The aim is to set the biaxial strain in the (0001) plane so that NiCl2 (R-3m) reaches a strain normal to the plane of −1.3 %, to within 0.1 %. Calculations with rev-vdW-DF2 in VASP 6.6.1 are used for this. Runs are only possible at -2, -1, +1 and +2 %.

Run one, at −2 %, returns 1.4 %. The result so far is too high. Physics gives a guide here: a crystal that is stretched in a plane usually gets thinner across it. Following it, we choose +1 % and obtain −0.7 %. From the last two runs, a linear estimate gives roughly +1.9 %. The closest setting we can use is +2 %. There the value is −1.3 %. The result falls within the tolerance. No further runs are needed.